### Finding the biaxial strain in the (0001) plane that gives Zn3Cd2SeS4 (R3m) a chosen band gap

The question for Zn3Cd2SeS4 (R3m) is at which biaxial strain in the (0001) plane its band gap reaches 0.678 eV, within 0.010 eV. We answer it with PBE calculations in CP2K 2026.2. Runs exist for -3.6, -2.4, -1.2 and 0 % and for no other settings, so the question has to be answered on this grid.

The first run, at −1.2 %, gives 0.630 eV.

Too low, then. To learn which way to go, a second run is made at −2.4 %, and it gives 0.532 eV.

The last step went the wrong way, so the next run is at 0 %, on the other side. It gives 0.679 eV.

This result is close enough to the target of 0.678 eV, and the search stops after three runs.